Adjusting the band gap of Sr2HfSnO6 (Fm-3m) by varying the pressure

Here the aim is to adjust the pressure until the band gap of Sr2HfSnO6 (Fm-3m) comes within 0.1 eV of 6.2 eV. Each run is a calculation with PBE0@PBE in GPAW. All structures had been relaxed beforehand, using PBE. In the present case, a calculation can be run at 0, 2, 4 and 6 GPa only.

We begin at 6 GPa and obtain 6.6 eV.

Since the first run sat at the edge of the available settings and its value was too high, the remaining settings all lie on one side. Of these, 2 GPa is tried next and gives 6.4 eV.

The change went the right way but fell short. A further step, to 0 GPa, yields 6.2 eV.

The result meets the target of 6.2 eV within the tolerance, and no further runs are needed.